## Which thickness of a film with (111) faces gives TiH2 (fluorite) the wanted density of states near the Fermi level

This search looks for the thickness of a film with (111) faces that gives TiH2 (fluorite) a density of states near the Fermi level of 0.65 states/eV per atom, within 0.01 states/eV per atom. Each run is a calculation with PBE in CP2K. The calculations could be run only at 7.7, 12.8, 17.9 and 23 Å.

The first run, at 7.7 Å, gives 0.75 states/eV per atom.

The first run sat at one end of the range of settings, and its result came out too high. That leaves settings on one side only. The next run, at 12.8 Å, gives 0.71 states/eV per atom.

Right direction, not far enough. The search continues at 23 Å, which yields 0.65 states/eV per atom.

That counts as a match for 0.65 states/eV per atom. The search stops after three runs.